Runs with PBEsol in VASP determine at which biaxial strain in the (0001) plane the minimum direct gap of ScAlGa2O6 (R3) comes to 4.508 eV, within 0.020 eV. Runs are possible only at the following settings: -3, -2, -1 and 0 %.

The first run, at −1 %, gives 4.393 eV.

Too low. With one run the direction is unknown, so a second run is made at 0 %: 4.175 eV.

The last step went the wrong way. On the other side, −3 % gives 4.585 eV.

The last two runs, joined by a straight line, put the target at about −2.4 %. The run at −2 %, nearest available, gives 4.498 eV.

This is within the tolerance. The search is complete after four runs.